Searching crystals that contain aluminium for a target refractive index

This search goes through 12 crystals that contain aluminium one at a time, calculating the refractive index with PBEsol in VASP, until one reaches 1.729 within 0.040. Previous calculations provide the minimum direct gap for every candidate, listed below.

| candidate | minimum direct gap (eV) |
|---|---|
| AlGaAsP (Pmm2) | 1.3 |
| AlPO4 (P3_221) | 5.7 |
| Al4CN2O (I-42m) | 2.4 |
| SrLaTiAlO6 (F-43m) | 2.9 |
| YAl2GaN4 (Cm) | 2.7 |
| Sr2TaAlO6 (Fm-3m) | 3.6 |
| YAlO3 (P6_3/mmc) | 3.9 |
| Al2GaInN4 (P-42m) | 1.9 |
| NbAl2SbO8 (Cm) | 3.1 |
| YScAl2N4 (P-42m) | 1.7 |
| AlIn2B3N6 (P31m) | 2.0 |
| KAlSiO4 (P31c) | 4.5 |

The choice is guided by earlier results for crystals that contain aluminium: in these, a larger minimum direct gap usually comes with a lower refractive index.

Starting with YScAl2N4, we obtain 2.498. The value is too high, so the next candidate, YAlO3, has a larger minimum direct gap (3.9 eV). It yields 1.961. The last two results, taken on a straight line, point to a minimum direct gap near 4.9 eV. Next is KAlSiO4, closest at 4.5 eV. It gives 1.575. The search ends without a match. Judging by the results so far and the rule that guided the search, the crystal sought should have a minimum direct gap between 3.9 eV and 4.5 eV, but none of the untried candidates falls within that range. The closest result was that of KAlSiO4, at 1.575.